Selection of a crystal with a given formation energy from crystals of four elements

Among 11 crystals of four elements, one with a formation energy of −0.880 eV/atom ± 0.100 eV/atom is to be found. MACE-MPA-0+D3(BJ) calculations in MACE are made for one candidate at a time.

The mean nearest-neighbour distance of each candidate, known from earlier calculations, is listed in the table below.

```
candidate,structure,mean nearest-neighbour distance (Å)
Al2GaInN4,Pmm2,1.935
SrHfAl2O6,I-42m,1.983
Zr2HfTiO8,C222,2.027
Al2GaBAs4,Pm,2.286
Zn4Si3GeAs8,P-4,2.396
KScZr2O6,P4/mmm,2.201
Al7Ga2InP10,Pm,2.364
SrCaSn2O6,Fm-3m,2.200
Hf2SiGeO8,I-4,1.794
Bi2SBr2O,P-4m2,2.824
BaCaTi2O6,I-42m,2.105
```

For crystals of four elements, earlier results indicate that the formation energy is mostly higher when the mean nearest-neighbour distance is larger. This trend was applied when selecting candidates.

A first calculation for Hf2SiGeO8 yields −3.119 eV/atom. The result is below the target. KScZr2O6, whose mean nearest-neighbour distance is larger (2.201 Å), is calculated next, and −3.003 eV/atom is obtained. With the result below the target, Bi2SBr2O is calculated next, as its mean nearest-neighbour distance of 2.824 Å is larger. This yields −0.880 eV/atom. With this, the sought crystal is found, and no further candidates were calculated.